Which of these 11 crystals that contain aluminium reaches a shear modulus of 40.5 GPa (within 3.0 GPa)? We check one candidate after another with MACE-MPA-0+D3(BJ) calculations in MACE. For each candidate, the formation energy is already known from earlier calculations:

```
candidate      structure  formation energy (eV/atom)
GaAlP2            Pmn2_1                      -0.486
Zn2AlGa3O8          R-3m                      -2.201
Al3Ga3SbAs3P2       P31m                      -0.366
LaYAl2O6          P4/mmm                      -3.516
Al4GaP5             Imm2                      -0.548
Y7AlN8                Cm                      -1.641
ZrZnAl2N4             Pm                      -1.150
YAlO3               C2/m                      -3.347
AlGa2In3As3P3       P31c                      -0.237
Sc3Al4GaN8            Cm                      -1.458
YAl4N5              Immm                      -1.288
```

For crystals that contain aluminium, earlier results suggest that the formation energy and the shear modulus tend to move in opposite directions: a higher formation energy mostly means a lower shear modulus. That guides which candidate to try. Starting with AlGa2In3As3P3, we get 28.5 GPa. That is too low. The next candidate, Al4GaP5, has a lower formation energy (-0.548 eV/atom) and gives 43.0 GPa. So this crystal matches within the tolerance, and the search stops here.